At which pressure does the electronic permittivity of ScAlP2 (P3m1) come to 8.88, within 0.01? The following runs with PBE in Quantum ESPRESSO 7.5 settle this. Calculations are available only at the following settings: 0, 1, 2 and 4 GPa.

We start at 2 GPa and obtain 8.83. That falls short of the target. To learn which way to move, we run a second calculation at 4 GPa and obtain 8.88. The result is within the tolerance, which ends the search.